## Screening crystals of space group P4/nmm that contain silicon for a specified lattice parameter a

Among 8 crystals of space group P4/nmm that contain silicon, a crystal is sought with a lattice parameter a of 4.0321 Å, within a tolerance of 0.0060 Å. The lattice parameter a of each candidate is calculated in turn with CHGNet 0.3.0, using the chgnet package. For each candidate, the mean atomic mass is already available and is listed below.

```
candidate,mean atomic mass (u)
LaMnSi,74.0
LaCoSi,75.3
CeCoSi,75.7
YPt2Si2,107.0
DyPt2Si2,121.8
CeFeSi,74.7
ZrCuSi2,52.7
LaPt2Si2,117.0
```

The choice is guided by a trend in earlier results for crystals of space group P4/nmm that contain silicon: those with a higher mean atomic mass mostly show a larger lattice parameter a.

For ZrCuSi2, the first candidate, the calculation yields 3.6626 Å. The result lies below the target. A candidate with a higher mean atomic mass is therefore selected, namely YPt2Si2, at 107.0 u, and its calculation yields 4.1666 Å. To lower the result, the search moves to a lower mean atomic mass, selecting CeCoSi (75.7 u). The value obtained is 4.0866 Å. Since the value exceeds the target, the next candidate should have a lower mean atomic mass. The choice falls on LaMnSi (74.0 u), which gives 4.0339 Å. This crystal thus satisfies the criterion, and the search ends here.